For AlN (rock salt), the aim is a volume per atom of 8.02 Å³, within 0.02 Å³. The biaxial strain in the (001) plane is varied, and each setting is calculated with AM05 in VASP 6.6.1. Runs can be carried out at -3.6, -2.4, -1.2 and 0 %, and at no other setting.

The search begins at 0 %, which yields 8.26 Å³.
So far the value is too high. The relevant fact is that stretching a crystal usually gives it more volume. Accordingly, -2.4 % is tried next. Its result is 8.01 Å³.
This meets the target of 8.02 Å³ within the tolerance. Two runs were needed in total.